This section searches for the strain along [001] under uniaxial stress at which CoCu2Ag (Pmm2) has a volume per atom of 12.524 Å³, within 0.007 Å³. The runs use PBEsol in VASP. No values are stored for settings other than -1.6, -0.8, 0, +0.8 and +1.6 %.

The first run, at 0 %, gives 12.576 Å³.
It is known that stretching a crystal usually gives it more volume. With the current value too high, the next setting is -0.8 %, and it gives 12.539 Å³.
Moving the same way, only further, the next run is at -1.6 % and gives 12.502 Å³.
The search ends without a match. Results for the neighbouring settings -1.6 % and -0.8 % enclose the target of 12.524 Å³, yet both fall outside the tolerance. Of the two, -0.8 % comes closest, at 12.539 Å³. Linear interpolation places the target at about -1.12 %.